## Searching crystals that contain titanium for a target maximum zone-centre phonon frequency without LO shift

The question is which of 11 crystals that contain titanium has a maximum zone-centre phonon frequency without LO shift of 377.93 cm⁻¹, to within 20.00 cm⁻¹. We answer it with MACE-MPA-0 calculations in MACE 0.3.16, one candidate at a time. Each candidate's mean atomic mass, known in advance, appears in the table below.

| candidate | mean atomic mass (u) |
|---|---|
| LiTiO3 (P4mm) | 21 |
| Ti2CuPd (Pmm2) | 66 |
| TiNb3N4 (Pm-3m) | 48 |
| Ti2CoO4 (spinel) | 31 |
| Ti2Al6Co2NiCu (Pmm2) | 41 |
| ZrTiVN3 (Imm2) | 39 |
| TiMoB4 (Pmmm) | 31 |
| Ba2CaTi3O9 (Cmm2) | 40 |
| Ti2TaSi4Ge2 (C222) | 59 |
| Mg2TiSnO6 (Pmm2) | 31 |
| Ba3SrTi2O8 (Amm2) | 52 |

The choice follows a trend from earlier results for crystals that contain titanium: those with a higher mean atomic mass mostly show a lower maximum zone-centre phonon frequency without LO shift. The first candidate, LiTiO3, gives 582.50 cm⁻¹. To bring the value down, we select Ti2CoO4, whose mean atomic mass of 31 u is higher, and obtain 489.04 cm⁻¹. A linear estimate from the last two points suggests a mean atomic mass near 43 u. The closest remaining candidate is Ti2Al6Co2NiCu, at 41 u, giving 379.37 cm⁻¹. This crystal therefore matches the target of 377.93 cm⁻¹, and the search stops after three runs.